### Finding the strain along [001] under uniaxial stress at which AlB2N3 (Cm) reaches a target band gap

To find the strain along [001] under uniaxial stress that brings the band gap of AlB2N3 (Cm) to 4.12 eV (tolerance 0.01 eV), we ran a series of G0W0@PBE calculations in VASP. Prior to these calculations, all structures were relaxed with PBE. Within this study, runs can be made at -1, 0, +1 and +2 % and at no other setting.

We started at +1 %, which gives 4.22 eV.

A second run at +2 %, made because the first value was too high and the direction not yet known, yields 4.27 eV.

Linear estimation from the last two results places the target near -1.0 %, so we ran -1 %, which yields 4.12 eV.

This lies within the tolerance, and the search for 4.12 eV ended after three runs.